For Ti4Si3Ge (P2/m), the pressure giving a lattice parameter c of 7.5094 Å, within 0.0050 Å, was sought. The runs used PBEsol in VASP. Runs were available for 0, 5, 10 and 15 GPa, and only for these.

The first run, at 0 GPa, gave 7.5366 Å. The value so far was too high. Because pressure usually shortens the lattice parameters, the next run used 5 GPa, which gave 7.5099 Å. The search ended here, since the result was within the tolerance.